# Searching films with (11-20) faces that contain phosphorus for the desired surface energy

Among 13 films with (11-20) faces that contain phosphorus, the one with a surface energy of 0.948 J/m², within 0.030 J/m², was sought by calculating one candidate after another with PET-OMAD-S in UPET 0.3.1. Known from earlier work, the mean nearest-neighbour distance of each candidate appears in the table below.

| candidate | crystal structure | film | mean nearest-neighbour distance (Å) |
|---|---|---|---|
| BaCd2P2(11-20) | P-3m1 | 8.9 Å | 2.70 |
| ZnSnAsP(11-20) | R3m | 4.1 Å | 2.41 |
| Al3InP4(11-20) | P3m1 | 5.9 Å | 2.36 |
| Nb4PC2S(11-20) | P-6m2 | 6.6 Å | 2.22 |
| Mg2PBr(11-20) | R3m | 8.5 Å | 2.47 |
| Ga3SbAsP(11-20) | P3m1 | 8.1 Å | 2.42 |
| GaAlP2(11-20) | R3m | 11.7 Å | 2.34 |
| CdSnAsP(11-20) | R3m | 4.2 Å | 2.51 |
| GaP(11-20) | R-3m | 3.9 Å | 2.24 |
| CdGeAsP(11-20) | R3m | 6.2 Å | 2.36 |
| AlB3As2P2(11-20) | R3m | 6.8 Å | 2.00 |
| AlInP2(11-20) | P3m1 | 4.0 Å | 2.36 |
| CaZn2P2(11-20) | P-3m1 | 4.0 Å | 2.43 |

For films with (11-20) faces that contain phosphorus, previous results indicate that the surface energy is mostly lower when the mean nearest-neighbour distance is larger, and the search made use of this. The first candidate is ZnSnAsP(11-20), whose surface energy comes out as 0.538 J/m². As the result falls short of the target, Nb4PC2S(11-20), with a smaller mean nearest-neighbour distance of 2.22 Å, is calculated next and gives 2.286 J/m². Being too high, the result leads to Al3InP4(11-20), a candidate with a larger mean nearest-neighbour distance of 2.36 Å. Its calculation gives 0.863 J/m². Being too low, the result leads to GaAlP2(11-20), a candidate with a smaller mean nearest-neighbour distance of 2.34 Å. Its calculation gives 0.950 J/m². The value is close enough to 0.948 J/m² to identify this crystal as the one sought, after four runs.